What biaxial strain in the (111) plane gives BN (zinc blende) a volume per atom of 6.10 Å³, within 0.02 Å³? PBEsol calculations in Quantum ESPRESSO provide the answer. The choice is limited to -2, -1, 0, +1 and +2 %, since runs are possible only there.

The search starts at 0 %, which gives 5.87 Å³.

The value so far is too low. Since stretching a crystal usually gives it more volume, the next setting is +2 %, which gives 6.09 Å³. That lies close enough to the target of 6.10 Å³, and the search stops here.